**Finding the biaxial strain in the (0001) plane that gives ScInN2 (P3m1) a chosen minimum direct gap**

The aim here is to find the biaxial strain in the (0001) plane at which ScInN2 (P3m1) has a minimum direct gap of 0.81 eV, within 0.04 eV. The minimum direct gap was calculated with PBE in GPAW. Before these calculations, the structures were relaxed with a different method, PBEsol. Only the settings 0, +1.2, +2.4 and +3.6 % are accessible in these calculations.

We started at 0 %, which gives 1.56 eV. Because the first run was made at an extreme setting and its value came out too high, the search can move in one direction only. With +1.2 %, the result is 1.52 eV. The last step helped but was not large enough. A run further on, at +2.4 %, gives 1.35 eV. This moved toward the target but fell short of it. Going further, to +3.6 %, gives 0.83 eV. That result lies within the tolerance, so the search stops after four runs.